The question here is which of 13 films with (010) faces has an ionisation energy of 5.933 eV, within 0.100 eV. The ionisation energy is calculated with PBEsol in the unnamed code, one candidate at a time.

The following table gives the band gap of the candidates, as found in earlier calculations.

| candidate | crystal structure | film | band gap (eV) |
|---|---|---|---|
| Ga3InSbAs3(010) | Cm | 6.2 Å | 0.16 |
| TaAlO4(010) | Pbcn | 11.3 Å | 3.38 |
| MgSc2GeO6(010) | P2_1/c | 10.6 Å | 3.11 |
| ZnPbO2(010) | P2_1/m | 5.5 Å | 2.48 |
| Mg6Se5S(010) | C2/m | 5.7 Å | 0.18 |
| Zn2SiO4(010) | Pbam | 9.4 Å | 2.07 |
| Nb2Cu3O8(010) | P-1 | 4.8 Å | 0.32 |
| SrW2O6(010) | C2/m | 13.2 Å | 1.37 |
| TiGeO4(010) | Cmmm | 6.4 Å | 1.82 |
| ZnSnAsP(010) | Cc | 8.1 Å | 0.53 |
| RuAs2(010) | Pnnm | 15.4 Å | 0.18 |
| Ge2BiSbTe5(010) | Cm | 6.1 Å | 0.67 |
| Sc2TeS2(010) | Immm | 12.6 Å | 0.89 |

For films with (010) faces, a larger band gap mostly goes with a higher ionisation energy, as earlier results show. We use this to choose among the candidates. We begin with Mg6Se5S(010), which gives 4.587 eV. Since the result is too low, we move to TiGeO4(010), whose band gap of 1.82 eV is larger. Its result is 7.878 eV. Following a straight line through the previous two results leads to a band gap of about 0.85 eV, so the next candidate is Sc2TeS2(010), at 0.89 eV. It gives 5.298 eV. The last two results, taken along a straight line, point to a band gap of about 1.12 eV. Among those left, SrW2O6(010) with 1.37 eV is nearest, and it gives 5.964 eV. This crystal is the one we were looking for, found after four runs.